I looked for the pressure at which the density of states near the Fermi level of MnRuAs (P-62m) reaches 0.772 states/eV per atom, within 0.004 states/eV per atom, by calculating it with LDA in FLEUR. The crystal structures had been relaxed with PBEsol before these calculations. Only 0, 1.5, 3, 4.5 and 6 GPa can be used as settings.

At 3 GPa, the first calculation yields 0.753 states/eV per atom. This is below the target, and a single run does not show which way to go, so I made a second run at 4.5 GPa. It gives 0.773 states/eV per atom. This is within the tolerance of the target, so I stopped the search here. By interpolation between the runs, the value of exactly 0.772 states/eV per atom corresponds to roughly 4.42 GPa.